AlGa2In3P6 (Cm): vary strain along [100] under uniaxial stress until the volume per atom is 22.63 Å³ (tolerance 0.02 Å³). Calculated with PBEsol using VASP 6.6.1. Runs are available only at -1, 0, +1 and +2 %.

Start at 0 %. Result: 22.74 Å³. Value so far is too high. Since stretching a crystal usually gives it more volume, the next setting is -1 %, which gives 22.62 Å³. This is within the tolerance around the target of 22.63 Å³, so the search ends here after two runs. Exactly 22.63 Å³ would lie near -0.92 %, interpolating between the runs.